This search covers 13 crystals of space group C2. The aim is a minimum direct gap of 1.2 eV, with a tolerance of 0.2 eV, and the minimum direct gap is computed with r2SCAN in VASP for one candidate at a time. We start from the formation energy of each candidate, which earlier calculations provide:

```
candidate	formation energy (eV/atom)
Ga2Au2TeS3	-0.4088
In2Cu2Te3S	-0.4200
TaNbAl2O8	-3.1338
Na2TaNbO6	-2.8002
Mg3Zn3In4N8	-0.1741
Li4ZrCO6	-2.3880
YInSi2O7	-3.0438
Cd6TeS5	-0.7403
K2TaNbO6	-2.7770
CuAg5As2S8	-0.1747
Mg3Si2GeP6	-0.4003
Li2TaNbO6	-2.8532
Ge2SnO6	-1.6804
```

Among crystals of space group C2, a higher formation energy has mostly gone together with a smaller minimum direct gap in earlier results. That trend helps decide which candidate to try next.

Our first calculation was for Li4ZrCO6. Its minimum direct gap is 5.0 eV.

The target lies lower, so we went to a crystal with a higher formation energy: Mg3Zn3In4N8, at -0.1741 eV/atom, which gives 0.3 eV.

A linear estimate from the two most recent results gives a formation energy of about -0.5980 eV/atom. The nearest remaining crystal is Cd6TeS5, with -0.7403 eV/atom, and it gives 1.3 eV.

This crystal is the one we were looking for, so the search stops here.